Task: find the pressure at which the volume per atom of Al2AsP (P3m1) reaches 20.966 Å³, within 0.020 Å³. Calculations with LDA in GPAW. Runs are available only at 0, 0.5, 1, 1.5 and 2 GPa.

The first calculation, at 0 GPa, gives 21.201 Å³. The result is too high, and pressure lowers the volume per atom. That points to 0.5 GPa, which was run next and gives 21.075 Å³. From a linear fit to the last two runs, target near 0.93 GPa. Closest setting 1 GPa gives 20.953 Å³. That meets the tolerance. No further runs needed.